# Screening crystals that contain iron by maximum zone-centre phonon frequency without LO shift

I searched 15 crystals that contain iron for a maximum zone-centre phonon frequency without LO shift of 352.75 cm⁻¹, allowing 6.00 cm⁻¹ either way, calculating one candidate at a time with MACE-MPA-0 in MACE 0.3.16.

I already had the mean atomic mass of each candidate. The list follows.

| candidate | structure | mean atomic mass (u) |
|---|---|---|
| MnFePt2 | Pmmm | 125 |
| GaFe2Pt | F-43m | 94 |
| Rb2NaFeF6 | Fm-3m | 36 |
| NaLiFe2P2 | P4mm | 34 |
| LaFePS | P4/nmm | 64 |
| Fe3MoGe4 | R3 | 69 |
| HfFeCoNi | Pmm2 | 88 |
| Fe2CoPd | P3m1 | 69 |
| MnFe2PtGe2 | P3m1 | 84 |
| Fe3Co2Ni7 | Pmmm | 58 |
| Fe2CoRu | P4/mmm | 68 |
| FeCoNi6 | Pmm2 | 58 |
| FeCo2Ni4Pt | P4mm | 75 |
| Fe5Ni4Pt3 | Pm | 92 |
| CaFe2Se4 | spinel | 67 |

For crystals that contain iron, the earlier data suggest a pattern: the mean atomic mass and the maximum zone-centre phonon frequency without LO shift mostly move in opposite directions. So when I needed a lower maximum zone-centre phonon frequency without LO shift, I looked at candidates with a higher mean atomic mass.

I started with Fe2CoRu, whose maximum zone-centre phonon frequency without LO shift came out as 234.10 cm⁻¹. The result was below the target, so the next run was NaLiFe2P2, with its lower mean atomic mass of 34 u. It gave 355.99 cm⁻¹. With this result within the tolerance, the search is over after two runs, and this is the crystal I was after.